The question for Ga2InN3 (Cm) is at which strain along [010] under uniaxial stress its minimum direct gap reaches 0.61 eV, within 0.01 eV. We answer it with PBEsol calculations in VASP. Runs exist for -3, -2, -1 and 0 % and for no other settings, so the question has to be answered on this grid.

Our first run is at 0 %. It gives 0.64 eV. Since the first run, made at the end of the range, gave a value that was too high, every setting that could lower it lies on the same side. We take −2 % next and find 0.57 eV. A linear estimate based on the last two runs places the target at roughly −0.9 %. At −1 %, the closest setting we can use, the result is 0.61 eV. With this value inside the tolerance, the search is complete after three runs.